**A screen of crystals that contain cadmium for a chosen band gap**

We search 9 crystals that contain cadmium for one with a band gap of 2.24 eV, within 0.06 eV, computing candidates one by one with PBE0@PBE in GPAW 26.7.0. All crystal structures used here come from an earlier relaxation with PBEsol.

The table below lists the mean atomic mass of each candidate, which is already known.

| candidate | mean atomic mass (u) |
|---|---|
| Cd3Se2S (I-4m2) | 87.87 |
| MgCdSe2 (I-42d) | 73.66 |
| ZnCd3S4 (Cm) | 66.36 |
| CdF2 (fluorite) | 50.14 |
| ZnCd2S3 (C2) | 64.40 |
| Zn4CdSe5 (R3m) | 76.88 |
| Mg3Cd3Se2S4 (Cm) | 58.03 |
| ZnCd5Se4S2 (P3m1) | 83.95 |
| Zn2CdS3 (Cmc2_1) | 56.56 |

Guiding the search is a trend seen earlier in crystals that contain cadmium, whose members with a higher mean atomic mass mostly show a smaller band gap. A first run on ZnCd2S3 yields 3.10 eV. Above target, so we choose a higher mean atomic mass. MgCdSe2 (73.66 u) gives 3.15 eV. Against expectation, MgCdSe2 took the value away from the target. Clearly more than mean atomic mass matters here, and the search goes on. With the result too high, we turn to ZnCd5Se4S2, which has a higher mean atomic mass (83.95 u). Result: 2.26 eV. This crystal is the one sought, so the search ends after three runs.